**Screening crystals of space group P4/mmm for a target formation energy**

The task is to find which of 14 crystals of space group P4/mmm has a formation energy of −0.9400 eV/atom, within 0.0900 eV/atom. The formation energy is calculated for one candidate at a time with MACE-MPA-0 in MACE 0.3.16. The following table lists the mean nearest-neighbour distance for each candidate, taken from earlier calculations.

```
candidate   mean nearest-neighbour distance (Å)
In2Ag3Sn                                 3.0785
HfTi2Ge3O9                               2.0685
Ni2AuSn                                  2.7109
Fe5Co2Ni3                                2.5229
LaMn2Ge2C                                2.3109
BaSrBi5Sb                                3.5719
Al3FeCo4                                 2.4614
TiAl2BiO6                                2.0008
ZrVCN                                    2.2035
NiAgPt2                                  2.7505
La2CdSnO6                                2.1960
LaNbC2                                   2.4582
Al4CoPtRh2                               2.5626
Ta5Nb2Ru7                                2.7273
```

The choice of candidate follows a trend from earlier results for crystals of space group P4/mmm: where the mean nearest-neighbour distance is larger, the formation energy is mostly higher as well. The first run, for La2CdSnO6, yields a formation energy of −2.2372 eV/atom. To raise the result, the search moves to a larger mean nearest-neighbour distance, choosing NiAgPt2 (2.7505 Å). Its result is 0.0792 eV/atom. A straight line through the last two results puts the target at a mean nearest-neighbour distance of about 2.5065 Å. Of the remaining candidates, Fe5Co2Ni3 comes nearest, at 2.5229 Å, and gives −0.0004 eV/atom. Since the value is above the target, a crystal with a smaller mean nearest-neighbour distance is chosen next. This is ZrVCN, at 2.2035 Å, and it gives −1.0000 eV/atom. That is within the tolerance, which ends the search with this crystal.